Which strain along [010] under uniaxial stress gives WMo (Amm2) a transverse strain of 0.44 %? We accept results within 0.04 %. The calculations use LAMMPS with EAM. Only a fixed set of settings can be used. These are -1.5, -0.75, +0.75 and +1.5 %.

The first run, at +1.5 %, gives -0.41 %. From physics we know that a crystal that is stretched in one direction usually shrinks across it. The current value is too low, so we move to -0.75 %. The result is 0.21 %. We draw a straight line through the last two results. It meets the target near -1.58 %. We run at -1.5 %, the closest setting, and get 0.42 %. This is close enough to 0.44 %. The search ends after three runs.